Setting the density of NiPdSi2 (Pmc2_1) by varying the biaxial strain in the (100) plane

The aim is the biaxial strain in the (100) plane at which NiPdSi2 (Pmc2_1) has a density of 6.80 g/cm³, to within 0.01 g/cm³. Calculations use PBE in VASP 6.6.1. Runs are restricted to -3, -2, -1 and 0 %, and the search is confined to these settings.

At 0 %, the first calculation gives 6.74 g/cm³.

It is known that stretching a crystal usually lowers its density. Because the current value is too low, the next run used -1 % and obtained 6.80 g/cm³.

That result is within the tolerance, and the search stops after two runs.